We search 11 crystals that contain tungsten for one with a volume per atom of 22.42 Å³, within 0.20 Å³, and calculate each candidate in turn with PBE+D3(BJ) in GPAW.

For each candidate we already know the mean atomic mass, as listed below.

| candidate | structure | mean atomic mass (u) |
|---|---|---|
| ReWTe2Se2 | P-6m2 | 130.5 |
| TiW3Te4Se4 | Pmm2 | 118.8 |
| W2Mo2Te7Se | Pm | 127.6 |
| WSeS | R3m | 98.3 |
| HfWSe2S2 | P3m1 | 97.4 |
| W3MoSe4S4 | Pm | 91.0 |
| TaWMo2S8 | P-6m2 | 67.8 |
| TaW3S8 | Pmm2 | 82.4 |
| WMoS4 | Pmn2_1 | 68.0 |
| W3SnSe4S4 | Pmm2 | 92.9 |
| W2Mo2Te3Se5 | P3m1 | 111.4 |

For crystals that contain tungsten, earlier results link a higher mean atomic mass to a larger volume per atom in most cases, and we pick candidates accordingly.

First comes W2Mo2Te7Se, with a result of 23.84 Å³.

Since the value is too high, we try W2Mo2Te3Se5, which has a lower mean atomic mass (111.4 u). It gives 21.27 Å³.

Fitting a straight line to the last two results gives about 118.6 u for the mean atomic mass. The closest candidate left is TiW3Te4Se4 (118.8 u), which yields 22.29 Å³.

So this crystal is the one we look for, found after three runs.